Which of these 9 crystals that contain phosphorus has a density of 5.201 g/cm³, within 0.100 g/cm³? We calculate the density one candidate at a time with PBEsol in VASP. Listed below is the known mean atomic mass for each of the candidates.

```
candidate      structure  mean atomic mass (u)
CuBiPI               R3m                 107.6
Zn3In3As2PTe3         Cm                  92.0
In2BP3             I-4m2                  55.6
AlGaBP3             Imm2                  33.4
GaIn2As2P           P3m1                  80.0
Nb3AsP2             Fdd2                  69.3
FeP4                C2/c                  35.9
Ga5In3P8              Pm                  58.8
Al3Ga5As4P4           Cm                  53.3
```

Earlier results for crystals that contain phosphorus show that those with a higher mean atomic mass mostly have a higher density. We use this to choose the next candidate. Starting with AlGaBP3, we get 3.241 g/cm³. Too low. We move to a higher mean atomic mass and take GaIn2As2P, with 80.0 u, which gives 5.228 g/cm³. The search stops with this crystal, since it is the one we were looking for.